## Setting the band gap of Mg4As2O9 (P-3) through the pressure

The goal is a band gap of 1.66 eV for Mg4As2O9 (P-3), within 0.02 eV. We look for the pressure that gives it. The runs use PBE in the unnamed plane-wave code. There are runs at 0, 2, 4, 6 and 8 GPa. Those are the only settings we can use.

The search begins at 0 GPa, which gives 1.50 eV. At the extreme setting used first, the computed value is too low. The remaining settings lie on a single side, and 2 GPa is taken next. It gives 1.58 eV.

Use the last two points for a linear estimate. That gives about 4.0 GPa. The available setting nearest to it is 4 GPa, with 1.66 eV. This is close enough. The run at 4 GPa gives 1.66 eV. The search needed three runs.